The goal is to find the strain along [1-100] under uniaxial stress that brings the band gap of Al2O3 (R-3c) to 6.031 eV, with a tolerance of 0.006 eV. Each run is a PBEsol calculation in Quantum ESPRESSO 7.5. In this exercise, calculations are limited to -1.6, -0.8, 0, +0.8 and +1.6 %.

The first run, at 0 %, gives 5.989 eV. That is too low. One run does not show which way to go, so the second run is at +0.8 %. It gives 5.903 eV. That moved away from the target. We therefore turn around and try -0.8 %, which gives 6.032 eV. This is within the tolerance, so the search ends here.